## Screening of crystals of space group Pmm2 that contain oxygen for a given band gap

Which of 10 crystals of space group Pmm2 that contain oxygen has a band gap of 3.53 eV, within 0.06 eV? Candidates are run in turn with LDA in Quantum ESPRESSO. The formation energy of each candidate is known from earlier calculations and is listed below.

```
candidate   formation energy (eV/atom)
ScNbPb2O6                      -2.6171
ZrTiPb2O6                      -2.7168
KLaHf2O6                       -3.6620
NbAlPb2O6                      -2.4858
BaZrSnPbO6                     -2.6941
BaSrHfTiO6                     -3.6406
KLaZr2O6                       -3.5656
LaNbPb2O6                      -2.4536
NaLaSn2O6                      -2.4133
BaSrZr2O6                      -3.6381
```

In earlier results for crystals of space group Pmm2 that contain oxygen, formation energies and band gaps mostly moved in opposite directions: a higher formation energy, a smaller band gap. This trend guides the selection here. First candidate: KLaZr2O6. Calculated band gap: 3.19 eV. Below target. The next candidate, KLaHf2O6, has a lower formation energy of -3.6620 eV/atom and returns 3.56 eV. That matches the target of 3.53 eV, so this crystal is the one sought. The search is complete after two runs.